We're looking among 12 sheets that contain molybdenum for one with an electron affinity of 3.83 eV, to within 0.05 eV. We work through them one by one, using HSE06 in VASP 6.6.1. The structures themselves were relaxed beforehand with PBE+D3(BJ). Let's start from what we have: the band gap of every candidate, known from earlier calculations.

| candidate | form | band gap (eV) |
|---|---|---|
| WMo3S8 | single layer | 2.4 |
| MoSe2 | turned 180°, Se over Mo | 1.6 |
| Mo2TeS3 | 2 layers | 1.6 |
| MoTe4Br | single layer | 1.6 |
| WMoTe2Se2 | single layer | 1.8 |
| WMoSe4 | 2 layers | 1.7 |
| MoS2 | turned 180°, S over a hollow | 1.9 |
| WMoO4 | 3 layers | 1.5 |
| WMoS4 | 3 layers | 1.6 |
| W3MoS8 | single layer | 2.5 |
| MoTeSe | single layer | 1.9 |
| WMoTe4 | single layer | 1.7 |

Looking at earlier results for sheets that contain molybdenum, we see that a larger band gap usually comes with a smaller electron affinity. That tells us where to look.

1. First up is WMoSe4: 3.74 eV.
2. Too low. Next is MoSe2, whose band gap is smaller at 1.6 eV, and it gives 3.83 eV.

So this is the crystal we were looking for.